**The biaxial strain in the (0001) plane that gives AlBN2 (R3m) a chosen minimum direct gap**

The task is to find a biaxial strain in the (0001) plane for AlBN2 (R3m). At that biaxial strain in the (0001) plane, the minimum direct gap should be 3.90 eV, within 0.01 eV. Calculations with PBE in GPAW answer this. The crystal structures were relaxed beforehand with PBEsol. The settings at which a calculation may be performed are restricted to -2, -1, 0, +1 and +2 %.

The first run is at 0 %. It gives 3.96 eV.

The value is too high. With one run, the direction is open. A second run at +1 % yields 3.99 eV.

A straight line through the last two runs reaches the target at about -2.0 %. The nearest available setting is -2 %. It gives 3.83 eV.

A linear estimate puts the target near -0.7 %. The nearest setting available is -1 %. There the result is 3.90 eV.

The target is met within the tolerance. That ends the search after four runs.